**How the pressure controls the lattice parameter a of Zn2CdSnO4 (Imm2)**

The question here is at which pressure the lattice parameter a of Zn2CdSnO4 (Imm2) reaches 5.606 Å, within 0.003 Å, and we answer it with MACE-MPA-0+D3(BJ) calculations in MACE 0.3.16. Keep in mind, though, that runs are possible at 0, 2.5, 5 and 7.5 GPa and nowhere in between.

First we try 0 GPa. That gives 5.659 Å. The value so far is too high, and since pressure usually shortens the lattice parameters, the next setting to try is 5 GPa, which gives 5.605 Å. That is within the tolerance of the target, so the search stops here.